# The pressure needed for a chosen maximum zone-centre phonon frequency without LO shift in BaHfAl2O6 (P4/mmm)

Target: a maximum zone-centre phonon frequency without LO shift of 899.8 cm⁻¹ for BaHfAl2O6 (P4/mmm), with a tolerance of 4.0 cm⁻¹. We vary the pressure and calculate each case with PET-MAD-S 1.6 in UPET 0.3.1. Any run has to use one of 0, 5, 10 and 20 GPa. Settings in between are not available.

The first run, at 0 GPa, gives 882.3 cm⁻¹. The first run used a setting at the end of the range. Its result was too low. Only settings on one side remain. The next run uses 5 GPa. It gives 901.7 cm⁻¹. That is within the tolerance, so the search stops here.